## Dependence of the minimum direct gap of GaSe (P6_3/mmc) on biaxial strain in the (0001) plane

For GaSe (P6_3/mmc), the biaxial strain in the (0001) plane is varied until the minimum direct gap lies within 0.060 eV of 1.378 eV. The minimum direct gap at each setting is calculated with PBE+D3(BJ) in GPAW 26.7.0. Runs are available only at -2.4, -1.2, 0, +1.2 and +2.4 %.

At 0 %, the starting point, the result is 0.840 eV. This is too low, and one run does not show which way to go, so a second run is made at −1.2 %. It gives 1.124 eV.

A straight line through the last two runs reaches the target at about −2.3 %. The nearest available setting, −2.4 %, gives 1.414 eV. The result matches the target of 1.378 eV within the tolerance, so the search stops after three runs.